Let us ask at what pressure the lattice parameter c of H2C7S6 (P-1) equals 11.168 Å, allowing a tolerance of 0.050 Å. The answer comes from calculations with rVV10, made in VASP 6.6.1. Only a discrete set of settings can be examined here, namely 0, 2, 4 and 6 GPa.

At 0 GPa, the starting point, the result is 12.117 Å. The value so far is too high. Since pressure usually shortens the lattice parameters, the next setting lies on the side that corrects this, and it is 4 GPa. It gives 11.328 Å.

We moved the right way, though not far enough, and so continue to 6 GPa, which yields 11.134 Å. This lies within the tolerance of the target, so the search ends after three runs. Between the runs, interpolation puts the point where the value is exactly 11.168 Å at about 5.65 GPa.